The target is a surface energy of 0.55 J/m² within 0.06 J/m². Candidates are 9 films with (11-20) faces, calculated successively with PET-MAD-S 1.6 in UPET 0.3.1. From earlier calculations, the candidates have the following mean nearest-neighbour distances:

| candidate | crystal structure | film | mean nearest-neighbour distance (Å) |
|---|---|---|---|
| AlBPN(11-20) | R3m | 9.5 Å | 1.7224 |
| HfNbC2(11-20) | P-6m2 | 6.4 Å | 2.1306 |
| NbInSi2(11-20) | R3m | 5.2 Å | 2.4960 |
| MoSiC2(11-20) | P6_3mc | 7.7 Å | 1.8800 |
| InAu2Bi(11-20) | P-6m2 | 8.8 Å | 2.8430 |
| AlGaInP3(11-20) | P3m1 | 5.9 Å | 2.3667 |
| Sr2ClF3(11-20) | R3m | 8.3 Å | 2.4338 |
| Li4CdP2(11-20) | R-3m | 10.9 Å | 2.4430 |
| ZnHgTeSe(11-20) | P3m1 | 10.8 Å | 2.5240 |

Among films with (11-20) faces, a larger mean nearest-neighbour distance has mostly gone with a lower surface energy in earlier results, and this guides the search.

The calculation begins with ZnHgTeSe(11-20) and yields 0.24 J/m².

This is too low, so a crystal with a smaller mean nearest-neighbour distance follows: Sr2ClF3(11-20) (2.4338 Å), giving 0.55 J/m².

With this result, the crystal matching 0.55 J/m² is found.